# Which of the crystals that contain indium reaches the wanted minimum optical phonon frequency

Which of 10 crystals that contain indium has a minimum optical phonon frequency of 153.7 cm⁻¹, within 4.0 cm⁻¹? The candidates were calculated one at a time with PET-OMat-S in UPET 0.3.1 to answer this.

Previous calculations supply the bulk modulus for all candidates, listed in the table that follows.

```
candidate    structure  bulk modulus (GPa)
Sc3Al2InN6          C2               200.9
Sc4InN5           Immm               186.8
Ga6InSb4As3        R3m                46.5
CrIn2FeCu4        R-3m               107.5
Al5InP6             Cm                78.0
In5SbP4          I-4m2                52.1
Al3GaIn2Sb6       P3m1                43.5
InPd2Sn         P4/mmm               100.0
GaInSb2           P3m1                39.2
Ga3In4Sb7          R3m                37.7
```

Since earlier results for crystals that contain indium mostly pair a higher bulk modulus with a higher minimum optical phonon frequency, candidates were chosen with this in mind. The search begins with Ga6InSb4As3, which gives a minimum optical phonon frequency of 25.1 cm⁻¹. As the result falls short of the target, Sc3Al2InN6, with a higher bulk modulus of 200.9 GPa, is calculated next and gives 153.1 cm⁻¹. That matches 153.7 cm⁻¹ within the tolerance, so this crystal is the one being looked for.